Crystals that contain yttrium: locating a crystal by its density of states near the Fermi level

Which of these 15 crystals that contain yttrium reaches a density of states near the Fermi level of 0.403 states/eV per atom, to within 0.030 states/eV per atom? Candidates were calculated one by one, LDA in FLEUR MaX-R8.1. Structures were not relaxed at this level but taken from an r2SCAN relaxation. The table lists the candidates and their mean atomic mass, which is known in advance.

| candidate | structure | mean atomic mass (u) |
|---|---|---|
| Y2SbTe2S | P-3m1 | 98 |
| YRh | CsCl type | 96 |
| YIn3 | Cu3Au type | 108 |
| YSe | zinc blende | 84 |
| YB2 | P6/mmm | 37 |
| Y3InP4 | Pm-3m | 63 |
| Y2PTe2S | P-3m1 | 83 |
| YCd2PC | P4mm | 71 |
| YScGa2N4 | Cmmm | 41 |
| Y3AlP4 | Pm-3m | 52 |
| YGa2 | P6/mmm | 76 |
| YGa3 | Cu3Au type | 75 |
| LiY2Pt | Heusler | 95 |
| YHg2 | P6/mmm | 163 |
| Y2NbTe2S | P-3m1 | 93 |

For crystals that contain yttrium, previous results show a trend: higher mean atomic mass, mostly higher density of states near the Fermi level. The choice of candidates follows it.

The calculated density of states near the Fermi level of YHg2, the first candidate, is 0.636 states/eV per atom. Above target, so the next candidate has a lower mean atomic mass: Y2SbTe2S at 98 u. It gives 0.550 states/eV per atom. Since the value is too high, a lower mean atomic mass is needed. Y2PTe2S, with 83 u, gives 1.081 states/eV per atom. Contrary to the rule of thumb, Y2PTe2S lands further from the target, so more than mean atomic mass matters. Since the value is too high, a lower mean atomic mass is needed. YB2, with 37 u, gives 0.336 states/eV per atom. A straight line through the last two results puts the target at a mean atomic mass of about 41 u. The closest remaining candidate is YScGa2N4 (41 u), which gives 0.108 states/eV per atom. The rule of thumb fails for YScGa2N4: its result is further from the target, so mean atomic mass is not all that counts. Since the value is too low, a higher mean atomic mass is needed. YGa3, with 75 u, gives 0.413 states/eV per atom. This crystal meets the target within the tolerance. Total: six runs.